Which crystal should we pick? The candidates are 11 crystals of space group Amm2 that contain oxygen. The goal is a formation energy of -2.13 eV/atom, within 0.06 eV/atom. We compute the formation energy of each candidate separately, with r2SCAN+rVV10 in VASP.

The table below lists the volume per atom for each candidate. These values come from earlier calculations.

| candidate | volume per atom (Å³) |
|---|---|
| NaLiTa2O6 | 12.249 |
| ZnSn3O4 | 17.086 |
| WMo3O12 | 12.219 |
| KNaTa2O6 | 12.455 |
| CdSn3O4 | 16.799 |
| CrWO6 | 13.421 |
| CrTeO6 | 12.867 |
| CrMoO6 | 13.831 |
| NaTa2AgO6 | 12.293 |
| CsNaTa2O6 | 13.140 |
| RbNaTa2O6 | 12.643 |

Among crystals of space group Amm2 that contain oxygen, a larger volume per atom mostly goes with a higher formation energy. This guides our choice. We begin with CrMoO6. Its calculated formation energy is -1.78 eV/atom. Above the target, so the next candidate should have a smaller volume per atom. CrTeO6, at 12.867 Å³, gives -1.16 eV/atom. This is a setback. CrTeO6 took us away from the target, against the rule of thumb. The volume per atom alone does not decide the result. We go on. Since the value exceeds the target, the next candidate should have a smaller volume per atom. This is WMo3O12, at 12.219 Å³, which yields -2.14 eV/atom. We have found the crystal we were looking for. The search is over.